Selection among films that contain niobium by surface energy

Among 14 films that contain niobium, a crystal is sought whose surface energy is 1.9 J/m² ± 0.1 J/m². Candidates are calculated one by one with LDA in Quantum ESPRESSO.

The mean nearest-neighbour distance of each candidate is known from earlier calculations and is listed below.

| candidate | crystal structure | film | mean nearest-neighbour distance (Å) |
|---|---|---|---|
| NbN(10-10) | NiAs type | 5.1 Å | 2.1045 |
| NbP(110) | I4_1md | 5.8 Å | 2.4409 |
| NbBO4(110) | I4_1/amd | 6.5 Å | 1.5586 |
| Ta2Nb2BC(10-10) | P-3m1 | 10.8 Å | 2.1675 |
| Ti3NbN4(11-20) | R-3m | 7.4 Å | 2.0057 |
| NbSiC2(10-10) | P6_3mc | 5.5 Å | 1.8985 |
| NaNbO3(11-20) | R3c | 10.8 Å | 1.9541 |
| NbMo5(010) | Cmmm | 6.7 Å | 2.6649 |
| LiNbO3(0001) | R-3 | 13.9 Å | 1.9109 |
| TaNbN2(11-20) | P-6m2 | 4.4 Å | 2.0822 |
| NbAlO4(010) | Cmmm | 9.7 Å | 1.8823 |
| Nb2W3Mo2(001) | C2/m | 14.0 Å | 2.6371 |
| Nb2N(11-20) | P-31m | 7.8 Å | 2.0846 |
| TaNbC2(11-20) | R-3m | 4.7 Å | 2.1487 |

The choice is guided by earlier results for films that contain niobium, in which a larger mean nearest-neighbour distance was mostly accompanied by a higher surface energy.

Calculation begins with Ti3NbN4(11-20), which gives 3.1 J/m².

Too high. Next: NbBO4(110), with a smaller mean nearest-neighbour distance (1.5586 Å). Result: 1.8 J/m².

The target of 1.9 J/m² is met by NbBO4(110), at 1.8 J/m², after two runs.